The task is to find which of 14 films that contain bismuth has a work function of 4.90 eV, within 0.05 eV. The work function is calculated for one candidate at a time with PBE in Quantum ESPRESSO. Earlier calculations provide the mean nearest-neighbour distance for the candidates as follows.

```
candidate	crystal structure	film	mean nearest-neighbour distance (Å)
Ga3In3Bi4Sb2(001)	–	15 Å, Sb at the surface	3.0020
GeBi2Te2S2(10-11)	R-3m	3.5 Å	2.6641
BiSb(010)	P2_1/m	4.5 Å	2.9736
In2Bi(11-20)	P6_3/mmc	11.0 Å	3.2447
RhBi(10-10)	NiAs type	3.6 Å	2.7534
BaHfBiSb(11-20)	R3m	6.6 Å	3.0350
KBiO3(11-20)	R-3c	12.1 Å	2.2111
YPb2BiP2S2(110)	–	12 Å, Bi at the surface	2.7884
ZnRh2Bi(10-10)	–	7 Å, Zn at the surface	2.6131
PdBi2(001)	C2/m	16.8 Å	2.8511
InNi2Bi(100)	Pmn2_1	4.1 Å	2.5423
Ga2InBi3(100)	I-4m2	9.3 Å	2.8140
SnBi(100)	I-4m2	12.4 Å	3.1305
VBiN2F2(010)	Cmmm	15.1 Å	2.0025
```

Earlier results for films that contain bismuth show that those with a larger mean nearest-neighbour distance mostly have a smaller work function. The search uses this to choose the next candidate.

First calculated is Ga3In3Bi4Sb2(001). Its work function comes out as 4.79 eV. Since the value is below the target, a crystal with a smaller mean nearest-neighbour distance is chosen next. This is BiSb(010), at 2.9736 Å, and it gives 4.22 eV. Against expectation, BiSb(010) moves the result away from the target. Since mean nearest-neighbour distance does not account for everything, the search proceeds. With the value too low, GeBi2Te2S2(10-11) follows, with a smaller mean nearest-neighbour distance of 2.6641 Å. It yields 4.34 eV. Too low. The next candidate, InNi2Bi(100), has a smaller mean nearest-neighbour distance of 2.5423 Å and gives 3.97 eV. For InNi2Bi(100), the result moved the wrong way. The mean nearest-neighbour distance is therefore not the only factor, and the search continues. To raise the result, the search moves to a smaller mean nearest-neighbour distance, choosing VBiN2F2(010) (2.0025 Å). Its result is 4.91 eV. The result is close enough to the target, and the search stops at this crystal.